# Search among crystals of space group F-43m for a target band gap

Among 13 crystals of space group F-43m, one with a band gap of 2.99 eV is sought. The tolerance is 0.20 eV. Calculations use LDA in ABINIT 10.8.3 and cover one candidate per run.

Input data: the volume per atom of each candidate, from earlier calculations.

| candidate | volume per atom (Å³) |
|---|---|
| CsRbAgSbCl6 | 27.79 |
| Li2AuSn | 16.09 |
| HfSiO4 | 22.25 |
| TiSiO4 | 20.01 |
| ZrSiO4 | 22.80 |
| SnSiO4 | 21.84 |
| Li2AgGe | 14.12 |
| TiGeO4 | 22.07 |
| GeSnO4 | 24.07 |
| GeCO4 | 14.62 |
| KLiTaNbO6 | 12.05 |
| Li2AuGe | 13.97 |
| Li2CuGe | 12.09 |

Earlier results for crystals of space group F-43m show a trend. Those with a larger volume per atom mostly have a larger band gap. This guides the choice of candidates. First, Li2AuGe is tried. Its band gap is 0.00 eV. The value lies below the target. So the next candidate should have a larger volume per atom. SnSiO4 is chosen, at 21.84 Å³. Its result is 3.10 eV. This is the crystal looked for. The search concludes.